Among 11 crystals that contain zinc, I wanted one with a Young's modulus of 35.35 GPa, to within 3.00 GPa. The Young's modulus was calculated with PBE in VASP for one candidate at a time. Earlier calculations already give the mean nearest-neighbour distance for all candidates. Here they are:

```
candidate          mean nearest-neighbour distance (Å)
ZnCd2Te2Se (P3m1)                                2.672
LiZn2Ru (Heusler)                                2.609
HfZnO3 (R3c)                                     2.018
ZnCdTe2 (I-42d)                                  2.728
ZnCd2HgTe4 (P3m1)                                2.799
ZnPbCl6 (R-3)                                    2.501
Zn2Hg2SeS3 (P3m1)                                2.447
Ca3ZnO4 (P-6m2)                                  2.223
ZnCd4TeSe4 (R3m)                                 2.644
Zn4S3O (P-43m)                                   2.176
ZnGeAs2 (I-42d)                                  2.481
```

I chose the next candidate using a trend from earlier results for crystals that contain zinc: where the mean nearest-neighbour distance is larger, the Young's modulus is mostly lower. For ZnGeAs2, the first one I calculated, the Young's modulus is 91.51 GPa. Too high. I moved to ZnCdTe2, whose mean nearest-neighbour distance is larger at 2.728 Å, and got 45.42 GPa. The linear estimate from the last two points gives a mean nearest-neighbour distance of about 2.782 Å. Of the remaining crystals, ZnCd2HgTe4 comes closest at 2.799 Å, with 37.42 GPa. That is close enough to 35.35 GPa, so the search ends with this crystal.